We searched 10 crystals of space group P-4m2 that contain arsenic for a minimum direct gap of 0.212 eV within 0.050 eV, running HSE06 in VASP on one candidate at a time. Before these calculations, the crystal structures were relaxed with r2SCAN.

The mean atomic mass was already known for each candidate and is listed below.

\begin{tabular}{lr}
\hline
candidate & mean atomic mass (u) \\
\hline
Al5GaAs6 & 54.51 \\
AlGaIn2As4 & 78.25 \\
In2SbAs & 106.58 \\
In3AsP2 & 80.22 \\
Ga2AsP & 61.34 \\
Al3AsP2 & 36.30 \\
LiAl3As2Se2 & 49.46 \\
Ga3AsP2 & 57.67 \\
Al3AuAs2Se2 & 73.21 \\
AlInAs2 & 72.91 \\
\hline
\end{tabular}

In earlier results for crystals of space group P-4m2 that contain arsenic, the minimum direct gap was mostly smaller when the mean atomic mass was higher. The candidates were chosen with this in mind. The minimum direct gap of Al3AuAs2Se2, the first candidate, was 1.506 eV. The result was above the target, so In2SbAs came next, at a higher mean atomic mass of 106.58 u. It gave 0.229 eV. In2SbAs met the target with 0.229 eV, after two runs.